Among 10 crystals with the cubic perovskite structure that contain oxygen, one with a density of 4.784 g/cm³, within 0.080 g/cm³, is sought. The density is obtained with LDA in VASP, one candidate per run.

The following table gives the known mean atomic mass of each candidate.

```
candidate  mean atomic mass (u)
RbTeO3                       52
SrTiO3                       37
BaFeO3                       48
NaGeO3                       29
LiLaO3                       39
KTeO3                        43
BaTlO3                       78
LaBeO3                       39
KGeO3                        32
SrNbO3                       46
```

In earlier results for crystals with the cubic perovskite structure that contain oxygen, the mean atomic mass and the density mostly rise together: a higher mean atomic mass comes with a higher density. This is used to select candidates.

1. SrNbO3 is calculated first and gives 5.995 g/cm³.
2. The result is too high, so the next candidate has a lower mean atomic mass: KGeO3, at 32 u. It gives 4.925 g/cm³.
3. On a linear estimate, the target corresponds to a mean atomic mass of about 30 u. Among the candidates not yet tried, NaGeO3 is closest with 29 u. Its result is 4.741 g/cm³.

The result matches the target of 4.784 g/cm³ within the tolerance, so this crystal is the one sought.